We determine the biaxial strain in the (001) plane at which the Fermi velocity of Pt (fcc) reaches 4.05 ×10⁵ m/s to within 0.01 ×10⁵ m/s, using PBE calculations performed with CP2K 2026.2. In the present work, only the settings -1.2, 0, +1.2 and +2.4 % were accessible to calculation.

An initial calculation at 0 % yields 4.14 ×10⁵ m/s. The result exceeds the target. As the direction of the dependence is not yet known, a further run at +1.2 % is performed, yielding 4.08 ×10⁵ m/s.

The direction was right but the step too small. A run at +2.4 %, further along, gives 4.05 ×10⁵ m/s. This falls within the tolerance, and the search is accordingly concluded.